Among 14 crystals of space group P3m1, we look for one with an effective electron mass of 0.526 mₑ, to within 0.030 mₑ. Candidates are calculated one after another with HSE06 in the unnamed code.

Table: band gap for each candidate, taken from earlier calculations.

```
candidate    band gap (eV)
Rb2KTa3O9              3.8
Al2GaSbAs2             0.7
AlAgS2                 2.8
MgHgTe2                1.0
AgGaS2                 1.8
RbK2Nb3O9              4.0
MgHgS2                 1.7
MgCdS2                 3.0
Rb2KTaNb2O9            4.0
MgZnS2                 3.6
Rb2KTa2NbO9            3.9
MgZrN2                 3.3
Rb2KNb3O9              4.1
ZrCdN2                 2.4
```

The choice of candidate rests on a trend from earlier results for crystals of space group P3m1. Those with a larger band gap mostly show a larger effective electron mass.

The first candidate is AlAgS2, with an effective electron mass of 0.216 mₑ. The result is too low. With a larger band gap of 3.8 eV, Rb2KTa3O9 is next and gives 0.524 mₑ. This crystal is the one sought, and the search ends.